## In search of the right pressure: the density of Mo4Te2SeS5 (P3m1)

At which pressure does the density of Mo4Te2SeS5 (P3m1) reach 6.62 g/cm³, within 0.02 g/cm³? Calculations with PBE+D3(BJ) in GPAW are used to answer this question. Calculations are available only at the following settings: 0, 1, 2, 3 and 4 GPa.

Starting at 0 GPa gives a value of 6.39 g/cm³. It is well established that pressure raises the density. As the current result was too low, the setting 2 GPa was the sensible next choice, and it returned 6.61 g/cm³. The value is acceptably close to 6.62 g/cm³, and no further runs are required.